Finding a chosen minimum direct gap among crystals that contain lutetium

Using VASP 6.6.1 with mBJ, the minimum direct gap is calculated for one of 15 crystals that contain lutetium after another, until one comes within 0.10 eV of 4.38 eV. The crystal structures were relaxed with r2SCAN before these calculations. For every candidate, the mean atomic mass is known in advance. Here it is:

| candidate | mean atomic mass (u) |
|---|---|
| LuScIn2N4 (P2/m) | 63 |
| Lu4Cu4Se7S (Imm2) | 96 |
| LaLuScAlO6 (R3) | 48 |
| LuVSe4 (I4_1/amd) | 90 |
| LuScAlInO6 (R3) | 46 |
| LuTlSe2 (R-3m) | 134 |
| LuYAl2O6 (P-3m1) | 41 |
| LuScSi2O7 (C2/c) | 35 |
| LuInO3 (R-3) | 68 |
| La2Lu2Y2O9 (P3m1) | 63 |
| LuVO4 (I4_1/amd) | 48 |
| La4LuSc3O12 (P-1) | 53 |
| LuYScAlO6 (R3) | 43 |
| LaLuMgO4 (I4mm) | 57 |
| LuScC3N6 (Cm) | 31 |

The choice here is guided by earlier results for crystals that contain lutetium, where a higher mean atomic mass has mostly come with a smaller minimum direct gap. Starting with LuTlSe2, the calculation gives 2.85 eV. The value falls short, so the search turns to Lu4Cu4Se7S, whose mean atomic mass is lower at 96 u. Its result is 1.98 eV. Lu4Cu4Se7S breaks the rule of thumb, moving away from the target. So the mean atomic mass is only a rough guide, and the search goes on from here. Since the result is below the target, a crystal with a lower mean atomic mass comes next. LaLuScAlO6, at 48 u, gives 4.48 eV. That is close enough to 4.38 eV, which makes this the crystal the search was after.